Among 9 crystals of space group Pm, we want one whose band gap comes to 1.845 eV, within 0.070 eV. The calculations use LDA in GPAW 26.7.0, one candidate at a time. Before these calculations, the crystal structures had been relaxed with a different method, PBE.

The table below lists the mean atomic mass of each candidate, which we already know.

```
candidate	mean atomic mass (u)
Ga10SbAsP8	57
SiGePbN4	52
Ga3In3SbAs4P	84
Al2GaInN4	37
AlGaIn2AsP3	62
Pb4Te2SeS	149
Al4PN3	23
Al5InN6	28
ZrTiTa2Ir4Si4	115
```

We can use a trend seen in earlier results for crystals of space group Pm. Those with a higher mean atomic mass mostly have a smaller band gap, which tells us where to look.

We start with Al5InN6. Its band gap comes out as 2.223 eV. That is too high, so next we try a crystal with a higher mean atomic mass: SiGePbN4, whose mean atomic mass is 52 u. It gives 0.458 eV. Following a straight line through the two latest results, we want a mean atomic mass near 33 u. Al2GaInN4, with 37 u, is the closest one left. It gives 1.614 eV. This search ends without finding the crystal we wanted. According to the results so far and the rule we used to choose candidates, its mean atomic mass should lie between 28 u and 37 u. None of the untried candidates has a mean atomic mass in that range. Over all three runs, the closest result was the one for Al2GaInN4, at 1.614 eV.